Which of these 11 films that contain cadmium reaches a band gap of 2.195 eV, within 0.100 eV? Candidates are calculated singly with PBEsol in VASP. From earlier calculations, the candidates have the following values of mean nearest-neighbour distance.

```
candidate           crystal structure                     film  mean nearest-neighbour distance (Å)
In2Cd(001)                       C2/m                   22.8 Å                                3.150
MgZn3CdSe5(11-20)                 R3m                    8.2 Å                                2.431
Li10Mg2Cd5Ag3(100)                  –  11 Å, Mg at the surface                                2.723
CdCoNiGe(110)                    P4mm                    8.0 Å                                2.440
MgCdS2(11-20)                    P3m1                    6.1 Å                                2.418
CdCl2(001)                       Pnnm                    3.9 Å                                2.509
Cd5HgTe3Se3(010)                   Cm                   13.4 Å                                2.655
CdHgS2(11-20)                     R3m                    6.2 Å                                2.476
Cd2TeSe(11-20)                    R3m                    6.7 Å                                2.642
CdPbSeS(11-20)                    R3m                    8.1 Å                                2.602
Li2CdGe2Sn(11-20)                 R3m                    8.9 Å                                2.679
```

Guide: in earlier results for films that contain cadmium, the band gap is mostly smaller where the mean nearest-neighbour distance is larger. We start with In2Cd(001): 0.000 eV. To bring the value up, we choose a smaller mean nearest-neighbour distance. Li10Mg2Cd5Ag3(100) has 2.723 Å and gives 0.000 eV. This is too low, so a crystal with a smaller mean nearest-neighbour distance comes next: MgCdS2(11-20), with a mean nearest-neighbour distance of 2.418 Å. It gives 2.577 eV. The last two results, on a straight line, meet the target at a mean nearest-neighbour distance of about 2.463 Å. Nearest among those left: CdHgS2(11-20), 2.476 Å, giving 1.277 eV. Linear estimate from the last two results: a mean nearest-neighbour distance of about 2.435 Å. The closest remaining candidate is MgZn3CdSe5(11-20), at 2.431 Å. It gives 1.945 eV. After five runs, the search for 2.195 eV stops without a match. The results and the search rule require a mean nearest-neighbour distance between 2.418 Å and 2.431 Å, and none of the remaining candidates lies in that interval. The nearest value found was 1.945 eV, for MgZn3CdSe5(11-20).